### Matching a band gap specification within crystals that contain gallium

To find which of 12 crystals that contain gallium reaches a band gap of 1.27 eV (within 0.10 eV), candidates were run one by one with LDA in SIESTA. The crystal structures had been relaxed with PBEsol before these calculations.

Already available for all candidates is the mean atomic mass, shown below.

<table>
<tr><th>candidate</th><th>structure</th><th>mean atomic mass (u)</th></tr>
<tr><td>LiGaW2O8</td><td>P2/c</td><td>47.69</td></tr>
<tr><td>TaGaO4</td><td>P2/c</td><td>52.44</td></tr>
<tr><td>AlGaInSb3</td><td>Imm2</td><td>96.13</td></tr>
<tr><td>Al3Ga2As4P</td><td>I-4m2</td><td>55.11</td></tr>
<tr><td>Al3GaSb4</td><td>P-4m2</td><td>79.71</td></tr>
<tr><td>AlGaP2Se8</td><td>C2</td><td>65.87</td></tr>
<tr><td>Ga3Pt2</td><td>P-3m1</td><td>119.87</td></tr>
<tr><td>MnGa</td><td>P4/mmm</td><td>62.33</td></tr>
<tr><td>Ga2InC2</td><td>I4/mmm</td><td>55.66</td></tr>
<tr><td>ScGaO3</td><td>R-3</td><td>32.54</td></tr>
<tr><td>AlGa2N3</td><td>C2/c</td><td>34.74</td></tr>
<tr><td>GaAlP2</td><td>Pmmn</td><td>39.66</td></tr>
</table>

As earlier results for crystals that contain gallium show, a higher mean atomic mass usually means a smaller band gap. Candidates are chosen with this in mind.

The first candidate is Al3GaSb4, and its band gap comes out as 0.83 eV. That is too low, so a crystal with a lower mean atomic mass is next: AlGaP2Se8, with a mean atomic mass of 65.87 u. It gives 0.86 eV. Since the result falls short, Ga2InC2 is chosen for its lower mean atomic mass of 55.66 u. Result: 0.00 eV. Against expectation, Ga2InC2 lands further from the target. Mean atomic mass alone does not decide the outcome, and the search goes on. Since the result falls short, ScGaO3 is chosen for its lower mean atomic mass of 32.54 u. Result: 4.20 eV. The next choice follows a straight line through the last two results, which reaches the target at a mean atomic mass near 48.67 u. Nearest remaining is LiGaW2O8 (47.69 u), with 2.99 eV. Too high. Moving to a higher mean atomic mass, the next candidate is Al3Ga2As4P (55.11 u), which gives 1.17 eV. Since this crystal fits, the search stops after six runs.